**A target maximum zone-centre phonon frequency without LO shift among crystals that contain zinc**

Which of 13 crystals that contain zinc has a maximum zone-centre phonon frequency without LO shift of 621 cm⁻¹, within 20 cm⁻¹? We calculate the maximum zone-centre phonon frequency without LO shift with SevenNet-l3i5 in SevenNet, one candidate after another.

Earlier calculations give the bulk modulus of each candidate, as the following table lists.

| candidate | structure | bulk modulus (GPa) |
|---|---|---|
| Zn2GaIn3O8 | Cm | 144.5 |
| Zn3GaNi3Sb | Amm2 | 122.9 |
| Zn4Te3Se | P3m1 | 46.3 |
| MnZnTeO | P3m1 | 48.6 |
| Lu2Zn4CoPb4 | Pmm2 | 59.9 |
| Li4NbZn3O8 | R-3m | 92.7 |
| Zn4CdSnO6 | Cm | 97.5 |
| Mg4Zn3O7 | R-3m | 154.9 |
| Zn3CdO4 | Amm2 | 108.1 |
| Zr2ZnNiGe2 | Immm | 126.4 |
| ZrZnP | P-62m | 126.0 |
| ZnSiN2 | R3m | 184.6 |
| Ca2ZnCdO4 | P4/mmm | 123.2 |

For crystals that contain zinc, earlier results link a higher bulk modulus to a mostly higher maximum zone-centre phonon frequency without LO shift, and the search relies on this link.

Our first calculation, for ZnSiN2, gives a maximum zone-centre phonon frequency without LO shift of 1022 cm⁻¹.

This is too high, so we turn to a crystal with a lower bulk modulus: Zn3CdO4, with 108.1 GPa, which gives 542 cm⁻¹.

A linear estimate from the last two results places the target near a bulk modulus of 120.7 GPa. The nearest remaining candidate is Zn3GaNi3Sb (122.9 GPa), which yields 240 cm⁻¹.

The result for Zn3GaNi3Sb moves away from the target, against the rule of thumb, so the bulk modulus does not decide the matter on its own. Since the result is too low, the next candidate has a higher bulk modulus. We choose Mg4Zn3O7 (154.9 GPa) and obtain 602 cm⁻¹.

The calculation for Mg4Zn3O7 gives 602 cm⁻¹, which meets the target. The search takes four runs.